At what biaxial strain in the (001) plane does the density of ZrTi3Si2Ge2 (Pm) come to 5.727 g/cm³, within a tolerance of 0.004 g/cm³? Calculations with PBEsol in GPAW 26.7.0 are used to find out. For this question the available runs cover -1.5, -1, -0.5 and 0 % only.

The first run, at -1 %, gives 5.784 g/cm³. So far the result is too high. It is known that stretching a crystal usually lowers its density, so -0.5 % is the natural next step, and it gives 5.754 g/cm³. A linear estimate from the last two results puts the target near -0.05 %, so the next run is at 0 %, the closest setting available, and gives 5.725 g/cm³. This result lies within the tolerance, and the search ends.